Search among crystals that contain praseodymium for a target net spin moment per atom

Candidates are taken from 9 crystals that contain praseodymium and calculated one by one with FLEUR at the WC level, until one has a net spin moment per atom within 0.02 μB of 0.49 μB. Structure relaxation was carried out with PBEsol prior to the calculations reported here.

For each candidate, the density of states near the Fermi level from earlier calculations is listed below.

| candidate | DOS within 0.2 eV of the Fermi level (states/eV per atom) |
|---|---|
| Pr3InO (Pm-3m) | 5.046 |
| Pr2SeO2 (P-3m1) | 3.375 |
| Pr2TeO2 (P-3m1) | 3.435 |
| PrScZnAg (P4mm) | 3.052 |
| Pr2CuO4 (I4/mmm) | 2.755 |
| PrAs (rock salt) | 6.160 |
| PrPt3 (Cu3Au type) | 2.011 |
| Pr2SO2 (P-3m1) | 3.292 |
| PrO2 (fluorite) | 2.432 |

For crystals that contain praseodymium, earlier results indicate that the net spin moment per atom is mostly larger where the density of states near the Fermi level is higher. Candidates are selected accordingly.

Candidate 1: Pr2SeO2, result 0.80 μB. Since the value is above the target, PrO2 is chosen for its lower density of states near the Fermi level (2.432 states/eV per atom). Result: 0.33 μB. A straight line through the last two results puts the target at a density of states near the Fermi level of about 2.753 states/eV per atom. Of the candidates left, Pr2CuO4 comes nearest, at 2.755 states/eV per atom, and it gives 0.50 μB. The result matches 0.49 μB, so this crystal is the one sought. The search ends after three runs.